**Finding a crystal with a given formation energy among crystals of space group I4/mcm**

We search 10 crystals of space group I4/mcm for one with a formation energy of −0.68 eV/atom, within 0.10 eV/atom, computing candidates one by one with SevenNet-l3i5 in SevenNet 0.13.0. The table below lists the volume per atom for each candidate, as known from earlier calculations.

\begin{tabular}{lr}
\hline
candidate & volume per atom (Å³) \\
\hline
MnSi2 & 12.5 \\
CaOsO3 & 11.9 \\
SrNbO3 & 13.6 \\
WP2 & 14.6 \\
PbS2 & 24.3 \\
Th2Tl & 31.3 \\
CuBi2 & 24.5 \\
KO3 & 17.6 \\
Ta2Si & 16.3 \\
CaTaO3 & 12.6 \\
\hline
\end{tabular}

For crystals of space group I4/mcm, earlier results mostly pair a larger volume per atom with a higher formation energy. Candidates are picked with this in mind.

For CaOsO3, the first candidate, the result is −1.69 eV/atom. With the result too low, we turn to KO3, which has a larger volume per atom (17.6 Å³). Result: −0.65 eV/atom. That matches the target of −0.68 eV/atom, and the search among crystals stops here.